Longitudinal speed of sound across crystals that contain nickel: searching for a target value

The question is which of 11 crystals that contain nickel has a longitudinal speed of sound of 4.1 km/s, within 0.1 km/s. The longitudinal speed of sound is calculated with r2SCAN in VASP 6.6.1, one candidate at a time.

Here are the volumes per atom of the candidates, taken from calculations done before:

\begin{tabular}{lrr}
\hline
candidate & structure & volume per atom (Å³) \\
\hline
Fe3Ni & Fm-3m & 11.57 \\
AlNiCuIr & Pmmm & 12.35 \\
NiTe2 & Pa-3 & 21.81 \\
NiCuO2 & Pmmm & 10.28 \\
Al2InNi3 & P-3m1 & 12.97 \\
MgNi2Sn & Heusler & 14.25 \\
TiNiSn & half-Heusler & 17.19 \\
HfNiSn & half-Heusler & 18.63 \\
MnNi6Sn & Fm-3m & 11.97 \\
Ni2AgGe & Heusler & 12.91 \\
NiGe2 & fluorite & 15.28 \\
\hline
\end{tabular}

Looking at earlier results for crystals that contain nickel, the ones with a larger volume per atom mostly show a lower longitudinal speed of sound, so the volume per atom serves as a guide in the choice.

The calculation for MnNi6Sn, the first candidate, gives 5.7 km/s. That is too high, so the next candidate should have a larger volume per atom: NiTe2, with 21.81 Å³. It gives 4.1 km/s. So this crystal is the one, found after two runs.